The task: find, among 8 crystals of space group Fm-3m that contain oxygen, a crystal whose elastic constant C12 comes within 1.0 GPa of 108.8 GPa. MACE computes one candidate after the other with MACE-MPA-0.

The following table collects the volume per atom of each candidate, as known from earlier calculations.

\begin{tabular}{lr}
\hline
candidate & volume per atom (Å³) \\
\hline
KLaTi2O6 & 12.09 \\
K2TaVO6 & 12.25 \\
LaYSc2O6 & 13.24 \\
NaTa2BiO6 & 13.09 \\
Ca2MgOsO6 & 12.12 \\
Sr2CdOsO6 & 14.38 \\
MnCd2SiO6 & 10.20 \\
NaSr2ClO6 & 12.16 \\
\hline
\end{tabular}

Earlier data on crystals of space group Fm-3m that contain oxygen suggest that the volume per atom and the elastic constant C12 move apart: a larger volume per atom mostly comes with a lower elastic constant C12. The choice of candidates follows this.

For MnCd2SiO6, the first candidate, the calculation returns 146.7 GPa.

Since the value lies above the target, we choose Ca2MgOsO6 for its larger volume per atom, 12.12 Å³. Its result is 79.8 GPa.

Too low. We turn to KLaTi2O6, whose volume per atom is smaller at 12.09 Å³, and obtain 108.4 GPa.

That matches the target of 108.8 GPa, and the search ends after three runs.